Finding the thickness of a film with (10-10) faces that gives MgO (wurtzite) a wanted mean nearest-neighbour distance

For MgO (wurtzite), we search for the thickness of a film with (10-10) faces that yields a mean nearest-neighbour distance of 1.9286 Å, allowing a deviation of 0.0020 Å. Each trial is a calculation with rigid-ion Morse in LAMMPS. For this question we are restricted to runs at 5.7, 8.6, 11.4 and 14.3 Å.

A first calculation at 14.3 Å returns 1.9622 Å.

The first run already used a setting at one end of the available range, and its value came out too high. Only settings on one side of it are therefore left to try, so the search moves on to 8.6 Å, which gives 1.9466 Å.

Moving further in the same direction, to 5.7 Å, follows from the last step having come up short. The result there is 1.9290 Å.

This meets the target of 1.9286 Å within the tolerance, and so the search is finished.

To close this part, the table below summarizes every run in the sequence in which it was carried out.

```
thickness (Å)  mean nearest-neighbour distance (Å)
14.3                                        1.9622
8.6                                         1.9466
5.7                                         1.9290
```